The task is to determine the strain along [001] under uniaxial stress that brings the transverse strain of ZrAl (P4/mmm) to -0.23 % ± 0.05 %, by calculations with r2SCAN in VASP. Runs can be performed at -1.6, -0.8, +0.8 and +1.6 % and at no other settings.

A first calculation at -1.6 % yields 0.51 %. It is established that a crystal that is stretched in one direction usually shrinks across it. With the value so far too high, the search continues at +0.8 %. The result is -0.26 %.

This meets the tolerance. The search is complete. Exactly -0.23 % would correspond, by interpolation, to about +0.706 %.